**Exercise: matching a maximum zone-centre phonon frequency without LO shift within a set of crystals that contain zinc**

The task is to find, among 14 crystals that contain zinc, a crystal whose maximum zone-centre phonon frequency without LO shift is 504.30 cm⁻¹ within 30.00 cm⁻¹. Each candidate is computed in turn with PBE in VASP. Before starting, we collect the volume per atom of each candidate from earlier calculations in a table.

| candidate | structure | volume per atom (Å³) |
|---|---|---|
| ZnCd2S3 | Imm2 | 24.0 |
| Zn2FePd | P4/mmm | 13.7 |
| ZnAl6SnN8 | Pm | 11.4 |
| SrZn2N2 | P-3m1 | 13.9 |
| ZnS | P6_422 | 18.3 |
| MgZn2WO6 | I4/m | 11.3 |
| Ca3ZnO4 | R-3m | 13.1 |
| Zn2Cd4TeS5 | P3m1 | 25.6 |
| LiZnB2 | P-6m2 | 10.4 |
| ZnCdSe2 | P-4m2 | 26.6 |
| Zn2Pb | cubic Laves | 21.1 |
| CaZn2TeS2 | Imm2 | 26.6 |
| MgZnO2 | P4/nmm | 9.9 |
| Zn2CuAg | P4/mmm | 14.6 |

Earlier results for crystals that contain zinc show that those with a larger volume per atom mostly have a lower maximum zone-centre phonon frequency without LO shift. This guides the choice of the next candidate.

1. For Zn2Cd4TeS5, the first candidate, the result is 311.53 cm⁻¹.
2. To bring the value up, the next candidate has a smaller volume per atom: Zn2Pb (21.1 Å³). It returns 160.40 cm⁻¹.
3. The value for Zn2Pb went the wrong way, which shows that volume per atom alone does not decide the outcome. We go on. As the value falls short of the target, the next candidate should have a smaller volume per atom. This is Zn2CuAg, at 14.6 Å³, which gives 175.99 cm⁻¹.
4. Too low, then. Next is MgZnO2, whose volume per atom of 9.9 Å³ is smaller, and it yields 501.91 cm⁻¹.

That result matches the target of 504.30 cm⁻¹, and the search stops after four runs.